### Target volume per atom: candidates from crystals of space group R-3m

The question is which of 15 crystals of space group R-3m has a volume per atom of 9.3 Å³, to within 0.6 Å³. The volume per atom is calculated for one candidate at a time with LDA in VASP 6.6.1.

Each candidate's mean atomic mass is already on hand and is given in the table below.

```
candidate   mean atomic mass (u)
GaInTe2                      110
Cs2LiLuCl6                    66
Sc4C3                         31
NaYSe2                        67
ZrTiN2                        42
LaIr3                        179
MgZnO2                        30
RbScO2                        41
Y2Sc5N7                       36
K2TaNbO6                      45
Ca2PI                         60
Mn2Co4SnSb                    73
Mg2ZnCu3                      51
Na2CdSe2O6                    37
SrCaS2                        48
```

As a guide: in earlier results for crystals of space group R-3m, a higher mean atomic mass usually came with a larger volume per atom. The first candidate is Mn2Co4SnSb, and its volume per atom comes out as 12.5 Å³. Above target, hence a candidate with a lower mean atomic mass: SrCaS2, with 48 u, giving 23.7 Å³. SrCaS2 does not follow the rule of thumb: its result is further from the target. Mean atomic mass alone is not enough to guide the choice, and we go on. Since that is too high, MgZnO2 is run next for its lower mean atomic mass (30 u). It gives 9.2 Å³. That is the one. Three runs in all.